A target surface energy among films with (111) faces

The task: find one of 11 films with (111) faces whose surface energy is 0.48 J/m², within 0.08 J/m². We calculate candidates one by one with PBE in Quantum ESPRESSO 7.5. Earlier work gives us the mean nearest-neighbour distance for all candidates. The table collects them.

| candidate | crystal structure | film | mean nearest-neighbour distance (Å) |
|---|---|---|---|
| Ni3Pd(111) | Cu3Au type | 6.3 Å | 2.517 |
| Al(111) | fcc | 21.0 Å | 2.854 |
| Pt(111) | fcc | 16.0 Å | 2.798 |
| Co(111) | fcc | 14.2 Å | 2.460 |
| HfRh3(111) | Cu3Au type | 9.1 Å | 2.706 |
| Mo(111) | bcc | 8.2 Å | 2.579 |
| In2Au(111) | antifluorite | 7.7 Å | 2.899 |
| NbIr3(111) | Cu3Au type | 4.5 Å | 2.613 |
| Rb2S(111) | antifluorite | 13.6 Å | 3.390 |
| FeSi2(111) | fluorite | 15.6 Å | 2.309 |
| Ni(111) | fcc | 4.1 Å | 2.444 |

The choice follows a trend from earlier results for films with (111) faces: a larger mean nearest-neighbour distance mostly comes with a lower surface energy.

The first candidate is FeSi2(111). Its surface energy comes out as 1.35 J/m². We need a lower value, so we move to a larger mean nearest-neighbour distance. NbIr3(111) has 2.613 Å and gives 2.46 J/m². Against expectation, NbIr3(111) takes us further from the target. Other factors besides the mean nearest-neighbour distance matter. We keep searching. We need a lower value, so we move to a larger mean nearest-neighbour distance. Rb2S(111) has 3.390 Å and gives 0.15 J/m². Below the target. Next comes Al(111), with a smaller mean nearest-neighbour distance of 2.854 Å. It gives 0.86 J/m². Above the target. Next comes In2Au(111), with a larger mean nearest-neighbour distance of 2.899 Å. It gives 0.48 J/m². This crystal meets the target. No further calculation is needed.